Calculations with PBE, performed in VASP, are used to determine the pressure at which GeSn2 (P-3m1) attains a mean nearest-neighbour distance of 2.6456 Å, within 0.0040 Å. No settings other than 0, 1.5, 3 and 4.5 GPa are accessible to calculation.

At 0 GPa, the first run yields 2.7023 Å.

At this stage the result was too high. It is known that pressure usually brings the atoms closer together. Accordingly, the search moved to 3 GPa, where the calculated value was 2.6479 Å. As this is within the tolerance of the target value, no further runs were made. The search required two runs.